Here we search for the biaxial strain in the (001) plane that gives SiGeN2O (P2_1) a strain normal to the plane of -1.3 %, within 0.1 %. Each run is a calculation with PET-OMat-S in UPET. We can only run the calculations at the following settings: -2.4, -1.2, +1.2 and +2.4 %. Values in between are not available.

For a start, we try -2.4 %, which gives 1.4 %. Our result is too high, so we need to move the setting. We know that a crystal that is stretched in a plane usually gets thinner across it. That points us to -1.2 %, which gives 0.7 %.

A linear estimate based on the last two runs points to about +2.2 %. At +2.4 %, the nearest available setting, the result is -1.3 %. That is close enough to the target of -1.3 %, so the search stops here after three runs.